### Selecting crystals of two elements by their minimum direct gap: a worked example

Goal: among 11 crystals of two elements, find one whose minimum direct gap is 3.253 eV within 0.200 eV. Method: HSEsol calculations in VASP 6.6.1, one candidate after another. All structures had first been relaxed with LDA. The properties were then calculated with another method. For every candidate, the mean atomic mass is already known. It is listed in the table below.

```
candidate        mean atomic mass (u)
CaH2 (rutile)                      14
NbN (I4_1md)                       53
TiO2 (P3_121)                      27
SrH2 (rutile)                      30
SnS2 (I-42d)                       61
Si3Sn (P3m1)                       51
WO3 (ReO3 type)                    58
AlN (wurtzite)                     20
MgH2 (rutile)                       9
SiGe9 (R3m)                        68
SiGe4 (C2/m)                       64
```

The choice is guided by earlier results for crystals of two elements. In these, the crystals with a higher mean atomic mass mostly have a smaller minimum direct gap.

We start with TiO2, which gives 5.218 eV. The result is above the target. The next choice is a crystal with a higher mean atomic mass: Si3Sn, at 51 u. It gives 0.690 eV. Linear estimate: a mean atomic mass of about 37 u. Nearest candidate left: SrH2, with 30 u. Result: 3.224 eV. This matches the target of 3.253 eV within the tolerance, so this crystal is the one we are looking for.